The task is to pick from 13 crystals of space group C2/m the one whose volume per atom is 10.23 Å³, to within 0.50 Å³. Each candidate in turn is calculated with LDA, using SIESTA 5.4.2.

The table gives the known mean atomic mass of each candidate.

```
candidate	mean atomic mass (u)
NbPt2Te2Se4	117.13
AlCuSb4Te8	114.17
Sr2HfSnO6	56.84
Al4NiCu	38.36
Ni3Pt2	113.25
Cr2CuAgO4	42.43
TaNbP2	83.95
AlIn3N4	53.43
Ge5TeSe4	80.66
ScSbS3	52.58
VPt2Se6	101.66
Ga2O3	37.49
GeSnSe4	84.54
```

In crystals of space group C2/m, a higher mean atomic mass tends to come with a larger volume per atom. Earlier results show this, and it steers the next pick.

The first calculation, for Al4NiCu, gives a volume per atom of 13.23 Å³.

Since the value is too high, the next candidate has a lower mean atomic mass. That is Ga2O3, with 37.49 u. Its result is 10.32 Å³.

So this crystal is the one. The search took two runs.